# Worked exercise: finding the biaxial strain in the (001) plane that gives Na9Sn4 (Cmcm) a chosen volume per atom

Problem: at which biaxial strain in the (001) plane does the volume per atom of Na9Sn4 (Cmcm) reach 28.6 Å³, within 0.1 Å³? We answer this with calculations using PET-MAD-S 1.6 in UPET 0.3.1. Only the settings 0, +1, +2 and +3 % are available for the calculations.

A first calculation at +3 % yields 29.4 Å³. Physics helps here: stretching a crystal usually gives it more volume. The current value is too high. So we move to +2 %. Its result is 28.8 Å³.

We are closer, but still short of the target. We push on to +1 % and get 28.3 Å³. The results for +1 % and +2 % lie on either side of 28.6 Å³. These two settings are neighbours. Neither is within the tolerance. We therefore keep +2 %, whose result is 28.8 Å³. The target would be reached at about +1.6 % on a straight line between them.

Here are all the runs in a single table. The rows follow the sequence of the work.

| strain (%) | volume per atom (Å³) |
|---|---|
| 3 | 29.4 |
| 2 | 28.8 |
| 1 | 28.3 |